### Screening strontium-doped crystals by change in volume per atom

This search covers 8 strontium-doped crystals. The goal is a change in volume per atom of 6.5 %, within 0.1 %. Each candidate is calculated in turn with r2SCAN in the unnamed code. The table below lists the distance to the site's neighbours of each candidate. These values come from earlier calculations.

```
candidate  crystal structure                      defect  mean distance to neighbours (Å)
LaZnSbS               P4/nmm  Sr-doped, cell of 32 atoms                            2.887
PbTiO3                  P4mm  Sr-doped, cell of 40 atoms                            2.383
LiLa2FeO6                R-3  Sr-doped, cell of 40 atoms                            2.679
LaN3O6                   R3m  Sr-doped, cell of 50 atoms                            2.658
RbIn2Au4              I4/mcm  Sr-doped, cell of 28 atoms                            3.326
Ac2ZnPb              Heusler  Sr-doped, cell of 32 atoms                            3.523
YP5                   P2_1/m  Sr-doped, cell of 36 atoms                            3.131
La5Pb3              P6_3/mcm  Sr-doped, cell of 32 atoms                            3.524
```

Candidates are chosen with one trend in mind. In earlier results for strontium-doped crystals, those with a larger distance to the site's neighbours mostly show a smaller change in volume per atom. The search starts with Sr-doped Ac2ZnPb. The result is -0.1 %. This is too low. So a crystal with a smaller distance to the site's neighbours is next: Sr-doped PbTiO3, with 2.383 Å. It gives 6.5 %. This crystal is the one that was searched for.